A band gap of 3.27 eV, within 0.10 eV, is sought among 10 crystals of space group I-42m. Candidates are calculated one after another with PBEsol in VASP 6.6.1.

The mean nearest-neighbour distance of every candidate is known from earlier calculations. It is listed in the following table.

```
candidate,mean nearest-neighbour distance (Å)
In2Ag7Au5Sn2,2.92
CaSc2ZrO6,2.11
CaTa2PbO6,2.13
TiCu2HgTe4,2.59
ScAl2InO6,1.93
La2MoO6,2.05
Ca2GaAgTe4,2.75
KScZr2O6,2.16
KScHf2O6,2.14
Zn2GaAgTe4,2.64
```

Earlier results for crystals of space group I-42m show that those with a larger mean nearest-neighbour distance mostly have a smaller band gap. This trend guided the choice of candidates. In2Ag7Au5Sn2 is calculated first. Its band gap comes out as 0.00 eV. The value is too low. The search moves to a smaller mean nearest-neighbour distance. KScHf2O6, with 2.14 Å, gives 3.21 eV. This is the crystal that was looked for. No further crystals were checked.